Using PBEsol in GPAW, we calculate the volume per atom of KTaO3 (cubic perovskite) at several settings of the biaxial strain in the (111) plane, looking for the one that gives 12.906 Å³ within 0.020 Å³. Runs are available at 0, +0.8, +1.6 and +2.4 % and at no other settings.

To begin, we try 0 %. The result is 12.713 Å³. It helps to recall that stretching a crystal usually gives it more volume. With the value too low, this points us toward +0.8 %, which gives 12.835 Å³. Drawing a straight line through the last two results, we expect the target near +1.27 %. We run at +1.6 %, the closest setting we can use, and get 12.958 Å³. The search ends without a match. The settings +0.8 % and +1.6 % sit next to each other, and the target of 12.906 Å³ falls between their results, yet both miss the tolerance. Of the two, +1.6 % comes closest with 12.958 Å³. If we draw a straight line between the two results, it meets the target at roughly +1.26 %.

The runs described so far are summarised below, in the order in which they were done.

| strain (%) | volume per atom (Å³) |
|---|---|
| 0 | 12.713 |
| 0.8 | 12.835 |
| 1.6 | 12.958 |